The biaxial strain in the (0001) plane is varied until the density of Cd3HgTe4 (P3m1) comes to 6.414 g/cm³, within 0.006 g/cm³. The runs use Stillinger-Weber in LAMMPS. Only -0.5, 0, +0.5 and +1 % are possible as settings for the runs.

The search starts at +0.5 %. The result is 6.377 g/cm³. The current result is too low, and stretching a crystal usually lowers its density. The search therefore continues with 0 %, which gives 6.416 g/cm³. This is within the tolerance. The search is complete.